I looked for a crystal with a band gap of 1.4 eV, within 0.1 eV, among 16 crystals that contain aluminium, working through them one at a time with SCAN in VASP. The table below lists the mean nearest-neighbour distance of each candidate, taken from earlier calculations.

```
candidate   structure  mean nearest-neighbour distance (Å)
AlIn2N3         I-4m2                                 2.04
Al2AsP           P3m1                                 2.39
AlGa3In2N6         Cm                                 1.96
GaAl3As4        P-43m                                 2.45
SrAlSiH          P3m1                                 2.11
AlGaBi2          P3m1                                 2.75
AlInSbAs         Pmm2                                 2.58
AlP          wurtzite                                 2.36
TiAl4          I4/mmm                                 2.79
InAlSb2           R3m                                 2.71
TiAlCoPt         P4mm                                 2.57
TiAl5Ir        P4/mmm                                 2.58
AlGaSbAs         P3m1                                 2.52
Sc2AlBiO6          R3                                 2.00
AlH2F          P4/mmm                                 1.71
AlSbP2            R3m                                 2.42
```

For crystals that contain aluminium, earlier results show the mean nearest-neighbour distance and band gap mostly move in opposite directions: where the mean nearest-neighbour distance is larger, the band gap is mostly smaller. That guided the choice.

The search began with AlGaSbAs, at 0.0 eV.

The value fell short, so I went on to SrAlSiH, whose mean nearest-neighbour distance of 2.11 Å is smaller. It came out at 0.9 eV.

A straight line through the last two results puts the target at a mean nearest-neighbour distance of about 1.88 Å. Of the crystals left, AlGa3In2N6 comes nearest, at 1.96 Å, and it gave 1.3 eV.

That makes this crystal the one being looked for, and the search stops here.